The question for Al2GaInN4 (I-4) is which pressure puts its change in volume per atom at -5.07 %, allowing 0.20 % either way. We find out with PET-OMAD-S calculations in UPET 0.3.1. Calculations were possible only at 2.5, 5, 7.5 and 10 GPa.

The first run, at 5 GPa, gives -2.68 %. Since the value is too high and one run leaves the direction open, we add a run at 7.5 GPa, giving -3.88 %. From the last two runs, a linear estimate gives about 10.0 GPa. We take the nearest available setting, 10 GPa, and obtain -5.00 %. That is close enough to the target of -5.07 %, and the search stops after three runs.